# Locating a chosen effective electron mass among crystals of space group Cm

Among 11 crystals of space group Cm, we look for one whose effective electron mass comes to 0.26 mₑ, allowing 0.01 mₑ. The effective electron mass is obtained with r2SCAN in the unnamed code, candidate by candidate. Earlier calculations give the band gap of each candidate, as listed in the following table.

| candidate | band gap (eV) |
|---|---|
| Al5BP6 | 1.584 |
| Al5Ga6InSb9As3 | 0.625 |
| Zn5HgSe2S4 | 1.373 |
| Cu2HgSiSeS3 | 0.589 |
| Al2Ga3InSb6 | 0.389 |
| Ag10P2S8I3Cl | 1.503 |
| In4Br3Cl | 1.317 |
| Cd2PbTe2Se | 1.186 |
| Al5Ga3Sb4As4 | 0.398 |
| Sc2SiSnO7 | 4.716 |
| Mg3Be2CdTe6 | 2.710 |

For crystals of space group Cm, earlier results link a larger band gap to a larger effective electron mass in most cases. The choice of the next candidate follows this rule.

For Al5Ga6InSb9As3, the first candidate, the calculation gives 0.09 mₑ.

Below the target as it is, this result calls for a crystal with a larger band gap. The choice falls on Al5BP6, with 1.584 eV, which gives 0.34 mₑ.

A linear estimate from the two latest results places the target near a band gap of 1.277 eV. Among the remaining candidates, In4Br3Cl (1.317 eV) is closest, and its result is 0.26 mₑ.

That matches the target of 0.26 mₑ within the tolerance, so this is the crystal that was looked for.